# The uniaxial stress of La2I3Cl3 (Amm2) as a function of strain along [100] under uniaxial stress: locating the target

We want the strain along [100] under uniaxial stress at which the uniaxial stress of La2I3Cl3 (Amm2) comes to 0.37 GPa, give or take 0.07 GPa, and we are finding it with MACE-MPA-0+D3(BJ) in MACE. Runs are only possible at -1.5, -0.75, +0.75 and +1.5 %.

The first run, at +1.5 %, gives 0.61 GPa. Our current value is too high, and more stretching needs more tensile stress. That tells us which side to search, so the next setting was +0.75 %, giving 0.33 GPa.

That result falls inside the tolerance, which completes the search. By interpolation between the runs, exactly 0.37 GPa lies at about +0.857 %.